**Which biaxial strain in the (001) plane gives Ba2NbFeO6 (P4/mmm) the wanted mean nearest-neighbour distance**

Target: a mean nearest-neighbour distance of 2.187 Å ± 0.001 Å for Ba2NbFeO6 (P4/mmm), by adjusting the biaxial strain in the (001) plane. Calculations: MACE-MPA-0, MACE. Settings available for runs: -0.75, 0, +0.75 and +1.5 %. Intermediate values are not covered.

A first run at 0 % yields 2.181 Å. Stretching a crystal usually moves its atoms apart. With the value so far too low, the search continues at +1.5 %, which yields 2.193 Å. The last two runs, joined by a straight line, point to about +0.75 %. The closest setting we can use is +0.75 %, giving 2.187 Å. With this result inside the tolerance, the search is complete.